Searching among crystals that contain silicon for a chosen minimum direct gap

The question is which of 11 crystals that contain silicon has a minimum direct gap of 5.47 eV, to within 0.20 eV. Candidates are calculated one after the other with HSEsol in the unnamed code. Before these calculations, all structures had been relaxed with r2SCAN. The following table gives the known mean atomic mass of each candidate.

\begin{tabular}{lrr}
\hline
candidate & structure & mean atomic mass (u) \\
\hline
SiGe & Cm & 50.36 \\
K2SiF6 & Fm-3m & 24.47 \\
NiRuSi2 & Pmn2\_1 & 53.98 \\
Zr3SiO8 & P4/mmm & 35.81 \\
Zn4SiSnO8 & F-43m & 38.31 \\
Si2Ge & C2/m & 42.93 \\
Si3Sn9O16 & C222 & 50.31 \\
TiSiO4 & C2 & 23.32 \\
Si7SnC8 & P3m1 & 25.71 \\
Si3N4 & Fd-3m & 20.04 \\
Y2ZrSiO7 & Cm & 37.19 \\
\hline
\end{tabular}

Earlier results for crystals that contain silicon show that the mean atomic mass and the minimum direct gap mostly move in opposite directions. This trend guides the choice of candidates. Zr3SiO8 is calculated first. The result is 2.00 eV. The value falls short of the target, so the search moves to a lower mean atomic mass. The next candidate, TiSiO4, has 23.32 u. It yields 5.42 eV. With this result the sought crystal is found. The search is complete.